We searched for the thickness of a film with (110) faces at which InAs (zinc blende) had a minimum direct gap of 1.59 eV, allowing a deviation of 0.04 eV. All runs used RPBE in VASP 6.6.1. We did not relax the structures in this step. They had already been relaxed with PBEsol. We restricted ourselves to 4.3, 6.4, 8.6 and 10.7 Å, because no calculations could be carried out at any other setting.

At 6.4 Å, the first calculation gave 0.96 eV. We were below the target and did not yet know the direction, so we tested 10.7 Å. The result was 0.76 eV.

The value moved in the wrong direction, so the next run was on the other side, at 4.3 Å. It gave 1.61 eV. That result fell within the tolerance of the target, and we ended the search after three runs.